Calculations with RPBE in VASP are used to determine the biaxial strain in the (111) plane at which the density of Ba2YNbO6 (Fm-3m) comes to 5.69 g/cm³, within a tolerance of 0.01 g/cm³. Runs can be made at -0.5, 0, +0.5 and +1 %, but not at values in between or beyond these.

A first calculation at +0.5 % returns 5.72 g/cm³. The result up to this point is too high. It is known that stretching a crystal usually lowers its density, so the setting has to be shifted accordingly, and with +1 % the calculation gives 5.69 g/cm³. The run at +1 % gives 5.69 g/cm³, which meets the target of 5.69 g/cm³. In total, two runs were needed.